**Screening crystals that contain gallium by volume per atom**

We look for a crystal with a volume per atom of 26.91 Å³, give or take 0.60 Å³, among 10 crystals that contain gallium. Each candidate is calculated in turn with PBE+D4 in CP2K.

Each candidate's mean atomic mass is already available and is shown in the table.

| candidate | structure | mean atomic mass (u) |
|---|---|---|
| GaInSe2 | P6_3mc | 85.62 |
| AlGaCl6 | C2 | 38.68 |
| Li3AlGa2O6 | P31m | 23.60 |
| AlGaSbAs | R3m | 73.35 |
| Al2GaInN4 | Cm | 36.82 |
| Ga2CdTe4 | I-4 | 108.89 |
| Ga7InAs7P | Cm | 72.39 |
| LuGaO3 | Cm | 58.54 |
| GaB2SbN2 | Cm | 40.19 |
| GaBiO3 | C2/m | 65.34 |

To choose among the candidates, we relied on a trend seen in earlier results for crystals that contain gallium: a higher mean atomic mass mostly comes with a larger volume per atom.

We start with Li3AlGa2O6, which gives 10.64 Å³.

The last result falls short, so we go to AlGaSbAs, where the mean atomic mass is higher (73.35 u). The calculation gives 26.06 Å³.

Since the value is too low, the next choice is GaInSe2, with a higher mean atomic mass of 85.62 u. Its result is 26.97 Å³.

This is within the tolerance of the target value, so this crystal is the one we wanted and no further candidates need to be checked.